# Band gap of VF2 (rutile) as a function of biaxial strain in the (001) plane

We search for the biaxial strain in the (001) plane that brings the band gap of VF2 (rutile) to 0.74 eV. The tolerance is 0.01 eV. All runs use PBE in VASP. The runs are limited to -1, -0.5, 0, +0.5 and +1 %.

At 0 %, the first run yields 0.78 eV.
This is too high. One run does not show which way to go. A second run at +0.5 % gives 0.76 eV.
A straight line through the two latest points suggests +1.00 %. Running at +1 %, as close as the settings allow, gives 0.74 eV.
The tolerance is met, so the search ends. It took three runs in total.